## Crystals that contain silver screened for a target effective hole mass

Which of 11 crystals that contain silver has an effective hole mass of 0.65 mₑ, within 0.05 mₑ? The effective hole mass is calculated for one candidate at a time, with HSE06 in VASP. The table below lists the band gap of every candidate, taken from earlier calculations.

| candidate | band gap (eV) |
|---|---|
| Mg2GaAgS4 (I-42m) | 3.296 |
| TaCuAg2Te4 (P-42m) | 1.887 |
| CaAg2S2 (P-3m1) | 1.868 |
| Zn2GaAgSe4 (I-42m) | 1.804 |
| NaAl2AgSe4 (I-4) | 2.830 |
| CdAg2SnTe4 (I-42m) | 0.614 |
| GaAgHg2Te4 (I-42m) | 0.551 |
| TaAgO3 (cubic perovskite) | 3.419 |
| Ag2HgSiTe3O (Cm) | 1.066 |
| LiCdAgSiSe4 (I-4) | 2.107 |
| AgGaS2 (I-42d) | 2.274 |

Since earlier results for crystals that contain silver show that a larger band gap mostly comes with a larger effective hole mass, the candidates are chosen with this in mind.

Starting with NaAl2AgSe4, the effective hole mass is found to be 1.45 mₑ.

The result exceeds the target. The next candidate therefore has a smaller band gap: Zn2GaAgSe4 (1.804 eV), which gives 0.35 mₑ.

From the last two results, a linear estimate places the target near a band gap of 2.084 eV. LiCdAgSiSe4, with 2.107 eV, is the nearest candidate left and gives 0.90 mₑ.

A linear estimate from the last two results suggests a band gap of about 1.969 eV. The closest remaining candidate is TaCuAg2Te4, at 1.887 eV, which yields 0.63 mₑ.

The result falls within the tolerance, and the search among the crystals stops here after four runs.